Question: at which biaxial strain in the (001) plane does the band gap of RbMnF3 (cubic perovskite) reach 2.336 eV, within 0.020 eV? Calculations with PBEsol in VASP are used to answer it. The settings at which a run can be performed are -4.5, -3, -1.5 and 0 %, and no intermediate values are available.

Starting point: -3 %, with a result of 2.454 eV.
The value is too high. With a single run the direction is unknown, so a second run follows at -1.5 %, giving 2.556 eV.
A straight line through the two latest results gives about -4.7 %. The nearest setting that can be used is -4.5 %. It gives 2.339 eV.
That lies within the tolerance, so no further run is needed. Total: three runs.